Exercise: search 10 crystals of space group I-4m2 that contain sulfur for a density of 5.29 g/cm³. The tolerance is 0.09 g/cm³. We calculate one candidate at a time with LAK in VASP.

The table below gives the known mean atomic mass of every candidate.

| candidate | mean atomic mass (u) |
|---|---|
| Mg5SeS4 | 32.9 |
| Y2AsPS8 | 45.0 |
| GeSb2S4 | 63.5 |
| Cd2HgS3 | 86.9 |
| YAgSO | 61.2 |
| Zn3SeS2 | 56.5 |
| HfTiS4 | 59.1 |
| ZrHfS4 | 66.3 |
| MgScS2I | 52.1 |
| Hg5SeS4 | 121.0 |

We can use a trend found in earlier results for crystals of space group I-4m2 that contain sulfur. In these crystals, the density is mostly higher where the mean atomic mass is higher. That guides our choice. The first candidate is GeSb2S4. Its density comes out as 4.34 g/cm³. The result falls short of the target. The next candidate should have a higher mean atomic mass. We take Cd2HgS3, whose mean atomic mass is 86.9 u, and obtain 5.35 g/cm³. That is close enough to 5.29 g/cm³. This crystal is our answer.